Calculations with r2SCAN in VASP were used to find at which biaxial strain in the (100) plane the mean nearest-neighbour distance of Al5Cu3Ag2 (Cm) came to 2.480 Å, within 0.001 Å. Calculations could be carried out only at -2.4, -1.6, -0.8 and 0 %.

The first run, at 0 %, gave 2.497 Å.
-1.6 % was tried next and gave 2.480 Å. It had been chosen because the value was too high and because stretching a crystal usually moves its atoms apart.
This lay within the tolerance, and no further settings were tried.